Target: a minimum direct gap of 2.701 eV for AlAs (zinc blende), within 0.010 eV. The biaxial strain in the (001) plane is varied. Runs use r2SCAN in GPAW. Runs are available only at -4.5, -3, -1.5 and 0 %.

The search starts at 0 %. The result is 2.617 eV. The first run used the setting at the end of the range, and its value was too low. Only settings on one side remain. The next run uses −3 % and gives 2.762 eV. A straight line through the two latest runs meets the target at about −1.7 %. At −1.5 %, the nearest setting, the run gives 2.696 eV. This meets the target of 2.701 eV. No further runs.